For Al6CoPt3 (P3m1), the biaxial strain in the (0001) plane is changed until the volume per atom comes to 16.08 Å³, within 0.02 Å³. Method: EAM. Program: LAMMPS. Runs are available only at 0, +0.8, +1.6 and +2.4 %.

The search starts at 0 %. The result is 15.95 Å³. The value is too low, and stretching a crystal usually gives it more volume. So +1.6 % comes next. It gives 16.21 Å³. The last two runs, joined by a straight line, point to about +0.80 %. The closest available setting is +0.8 %, which gives 16.07 Å³. This is within the tolerance. The search ends.